Which of 15 crystals of space group P-3m1 has a mean nearest-neighbour distance of 2.166 Å, give or take 0.050 Å? To answer this, we calculate the mean nearest-neighbour distance of one candidate after another, using r2SCAN+rVV10 in the unnamed plane-wave code.

To guide the choice, the table below lists the mean atomic mass of each candidate, which is already known.

| candidate | mean atomic mass (u) |
|---|---|
| Ca3PbI8 | 111.89 |
| Ga2Ni9Ge | 61.69 |
| Nb2SnS6 | 55.21 |
| Mg2PbSe2S | 74.30 |
| In2Ge2S5 | 59.47 |
| Ge2As2Te5 | 103.68 |
| Zr3HfSe8 | 90.33 |
| SbTe | 124.68 |
| Ba2SrTi3O9 | 43.32 |
| VSnSe4 | 80.92 |
| In2CdGeO4 | 59.83 |
| Mo2Se3S | 76.81 |
| NiAuSn2 | 123.27 |
| InBN2 | 38.41 |
| AlGaCu2O4 | 35.97 |

Since earlier results for crystals of space group P-3m1 show that those with a higher mean atomic mass mostly have a larger mean nearest-neighbour distance, we let the mean atomic mass guide our choice. As a first candidate we take VSnSe4, which gives 2.612 Å. Since we are above the target, the next candidate should have a lower mean atomic mass. We choose Ba2SrTi3O9, whose mean atomic mass is 43.32 u, and get 2.138 Å. This is the crystal we wanted, found after two runs.